## Finding the biaxial strain in the (001) plane that gives CoNiPt2 (Pmmm) the density of states near the Fermi level we want

Our goal here is a density of states near the Fermi level of 1.31 states/eV per atom for CoNiPt2 (Pmmm), within 0.01 states/eV per atom. We vary the biaxial strain in the (001) plane and calculate each setting with AM05 in SIESTA. The structures we start from come out of an earlier relaxation with PBEsol, not with the method used here. The settings we can actually compute are -4.5, -3, -1.5 and 0 %, and that is the full list.

We start at 0 % and get 1.18 states/eV per atom. Starting at an end of the range, we get a value that is too low. That leaves one direction to search in. -1.5 % comes next and gives 1.20 states/eV per atom.

That step goes the right way but not far enough, so we push on to -4.5 %, which gives 1.31 states/eV per atom. Close enough: the result sits within the tolerance, so the search ends here.